**Finding the share of As replaced by P that gives InAs (zinc blende) the density we want**

At what share of As replaced by P does the density of InAs (zinc blende) reach 5.133 g/cm³, to within 0.040 g/cm³? In this example we answer that question with r2SCAN calculations in VASP. We are limited to a fixed set of settings here, namely 0, 25, 50, 75 and 100 %, so no other values can be chosen.

We begin at 0 %, which gives 5.530 g/cm³.

Our first run sat at one end of the range of settings, and the value it gave was too high. The only way forward is towards the other end, so we try 50 % next and obtain 5.145 g/cm³.

That falls within the tolerance, and the search is complete.